The task is to find the pressure at which CoCuSi4 (R-3m) has a volume per atom of 13.365 Å³, within 0.030 Å³. The runs use PBEsol in GPAW 26.7.0. Results can be obtained for 0, 2, 4 and 8 GPa, and for no other settings.

At 0 GPa, the first run gives 13.445 Å³. Next step: 2 GPa, chosen because the value is too high and pressure lowers the volume per atom. This run gives 13.274 Å³. The target of 13.365 Å³ lies between the results for 0 GPa and 2 GPa, which are neighbouring settings, but neither result is within the tolerance. The closest is 0 GPa, with 13.445 Å³. A straight line between the two results reaches the target at about 0.9 GPa.